The search covers 8 crystals of two elements and seeks a minimum optical phonon frequency of 102 cm⁻¹, within 3 cm⁻¹, using PET-OMat-S in UPET 0.3.1 for one candidate after another. The table below lists the bulk modulus for each candidate, taken from earlier calculations.

| candidate | bulk modulus (GPa) |
|---|---|
| NiMo2 (I4/mmm) | 217.1 |
| W6C5 (C2/m) | 348.5 |
| Fe3Ni2 (Fmmm) | 164.3 |
| FeNi (P4/mmm) | 171.6 |
| NiGe (Pnma) | 133.0 |
| Mn2Mo (P6_3/mmc) | 258.4 |
| La3In (Cu3Au type) | 36.8 |
| In2Te5 (I4/m) | 15.1 |

Earlier results for crystals of two elements show that those with a higher bulk modulus mostly have a higher minimum optical phonon frequency. This guides the choice of candidates.

La3In comes first and gives 41 cm⁻¹. Too low. A candidate with a higher bulk modulus follows, namely FeNi at 171.6 GPa, and yields 203 cm⁻¹. That is too high, so the next candidate has a lower bulk modulus: NiGe, with a bulk modulus of 133.0 GPa. It gives 100 cm⁻¹. With this match, the search concludes after three runs.